Which of the films with (0001) faces has the maximum atomic spin moment we want

Out of 10 films with (0001) faces, which one has a maximum atomic spin moment of 2.2 μB, within 0.1 μB? We calculate maximum atomic spin moment one candidate at a time with PBE in GPAW 26.7.0. All structures had already been relaxed with PBEsol before these calculations. For each candidate, the density of states near the Fermi level is already known from earlier calculations, as shown in the table.

| candidate | crystal structure | film | DOS within 0.2 eV of the Fermi level (states/eV per atom) |
|---|---|---|---|
| NiPt2(0001) | – | 13 Å, Pt at the surface | 1.457 |
| Co(0001) | hcp | 5.9 Å | 1.159 |
| CrWSn4(0001) | – | 10 Å, W at the surface | 0.696 |
| Fe3Ge(0001) | P6_3/mmc | 4.2 Å | 1.015 |
| GaFe3(0001) | P6_3/mmc | 6.2 Å | 0.979 |
| CrSn2(0001) | – | 10 Å, Cr at the surface | 0.795 |
| CoCu(0001) | – | 8 Å, Cu at the surface | 0.519 |
| CoIr(0001) | – | 8 Å, Ir at the surface | 1.098 |
| CoNi(0001) | – | 8 Å, Ni at the surface | 1.047 |
| CoPd(0001) | – | 8 Å, Pd at the surface | 1.001 |

In films with (0001) faces, the trend from earlier results is that the maximum atomic spin moment is mostly smaller where the density of states near the Fermi level is higher. We'll let that guide the choice.

First up is CrSn2(0001): 3.2 μB. Too high. Next is Co(0001), whose density of states near the Fermi level is higher at 1.159 states/eV per atom, and it gives 1.7 μB. The linear estimate from the last two results says density of states near the Fermi level should be about 1.038 states/eV per atom. We take CoNi(0001), with 1.047 states/eV per atom, the closest left, and get 1.7 μB. This is too low. A crystal with a lower density of states near the Fermi level is next. This is GaFe3(0001), with a density of states near the Fermi level of 0.979 states/eV per atom. It gives 2.3 μB. This crystal fits, and the search ends after four runs.